This search looks through 12 films that contain magnesium for an ionisation energy of 5.52 eV, within 0.10 eV. I ran HSE06 calculations in the unnamed code for one candidate after another.

I start from the band gap of the candidates, which earlier calculations have already determined. The values are listed below.

```
candidate          crystal structure    film  band gap (eV)
Mg2Cd3Te3Se2(010)                 Cm   8.9 Å          2.648
Mg2Zn2HgSe5(100)               I-4m2   4.1 Å          2.685
MgZn2N2(10-11)                 P-3m1   5.1 Å          1.153
Mg2SbN3(110)                  Cmc2_1   5.1 Å          1.932
Mg2V2O7(110)                    C2/m  10.1 Å          4.620
Mg6Se5S(010)                    C2/m  17.2 Å          2.055
Mg2CdHgTe4(11-20)               P3m1  11.4 Å          2.128
Mg2CdSe3(010)                     Cc   6.3 Å          3.160
Mg2ZnCd2S5(100)                 Imm2   8.0 Å          3.266
Mg3N2(11-20)                    R-3c   8.1 Å          1.262
MgZn2Hg2Te5(100)               I-4m2   8.9 Å          1.732
Mg2ZnSe2S(100)                Cmc2_1  18.5 Å          3.580
```

I guide the choice by a trend seen in earlier results for films that contain magnesium: those with a larger band gap mostly have a higher ionisation energy.

My first calculation was for Mg2CdSe3(010). It gave 6.52 eV.

Since the value exceeds the target, I took Mg2Cd3Te3Se2(010), whose band gap is smaller at 2.648 eV. The result was 6.14 eV.

From a straight line through the last two results, the target lies at a band gap of about 1.813 eV. The run for MgZn2Hg2Te5(100), the nearest remaining candidate at 1.732 eV, gave 5.53 eV.

With this result inside the tolerance, I have found the crystal, after three runs.